Using UPET 0.3.1 with PET-MAD-S 1.6, runs for ZrPt3Si2Ge2 (Pm) at different values of biaxial strain in the (001) plane are made until the strain normal to the plane comes within 0.3 % of -2.3 %. Of all possible settings, only -2, -1, +1 and +2 % can be used in a run.

At -2 %, the first calculation returns 3.1 %.

With the value too high and the fact that a crystal that is stretched in a plane usually gets thinner across it, +1 % is the next setting to run. It yields -0.9 %.

Fitting a straight line to the last pair of runs points to about +2.0 %. At +2 %, the nearest setting on offer, the result is -2.5 %.

Close enough to -2.3 %. Done after three runs.